**Volume per atom screening of crystals that contain iridium**

We search 9 crystals that contain iridium for a volume per atom of 16.3 Å³ within 0.1 Å³, running PET-OMat-S in UPET 0.3.1 on one candidate after another.

Below, the table shows the mean atomic mass already available for all candidates.

```
candidate,structure,mean atomic mass (u)
Pt2Ir,Immm,194
CaIr2O6,P-31m,58
GaIr,Pnma,131
Cu5Ir,C2/m,85
Ir2SiGe,P2_1,121
Co2PdIrSi4,Pm,66
Ag2PtIr,P4/mmm,151
Ni2PdIrSi4,Pm,66
Co4NiCu2Ir,P2/m,77
```

Within crystals that contain iridium, a higher mean atomic mass mostly means a larger volume per atom, as earlier results show. This trend steers the selection.

We start with CaIr2O6, which gives 13.3 Å³. That is too low, so the next candidate has a higher mean atomic mass: GaIr, at 131 u. It gives 15.3 Å³. The value undershoots, so we select Ag2PtIr, whose mean atomic mass of 151 u is higher. This gives 16.3 Å³. This crystal meets the target of 16.3 Å³, so the search ends after three runs.